# Selecting a crystal from crystals of space group Fm-3m by its effective electron mass

The aim of this numerical experiment is to find, among 11 crystals of space group Fm-3m, one whose effective electron mass is 2.11 mₑ within 0.08 mₑ. The effective electron mass is calculated with r2SCAN in VASP 6.6.1, one candidate at a time. The table below gives, for each candidate, the band gap obtained in earlier calculations.

```
candidate  band gap (eV)
NiWPb2O6             2.5
Ba2RuBiO6            0.7
Cs3Sb                1.2
Cs2PtCl6             2.3
CsTlCl3              1.2
HgPb2TeO6            0.7
Ca6SbAsN2            0.9
Sr2AlBiO6            0.7
Cs2MnF6              3.5
Rb2NaRhF6            2.6
Sr2ZrHfO6            4.1
```

Among crystals of space group Fm-3m, a larger band gap has in earlier results mostly gone together with a larger effective electron mass. The search uses this to decide which candidate to try. The search starts with CsTlCl3, whose effective electron mass is calculated to be 0.32 mₑ. Since the result lies below the target, we turn to a crystal with a larger band gap, namely Rb2NaRhF6 at 2.6 eV. It gives 2.06 mₑ. The crystal therefore matches the target within the tolerance and is the one the search was looking for.